### Volume per atom required for a target pressure in Al (Pm-3m)

This entry documents a search for the volume per atom at which Al (Pm-3m) attains a pressure of 2.3 GPa (tolerance 0.7 GPa), using revPBE in the unnamed code. The search is restricted to the computed settings, namely 18.009, 18.828, 19.646, 20.465, 22.102 and 22.921 Å³.

Starting at 20.465 Å³, the value obtained is 0.0 GPa. As a smaller volume means a higher pressure, and the value obtained so far was too low, the search continued with 19.646 Å³. The result was 2.4 GPa. The result is close enough to 2.3 GPa, so no further runs are needed. The search took two runs.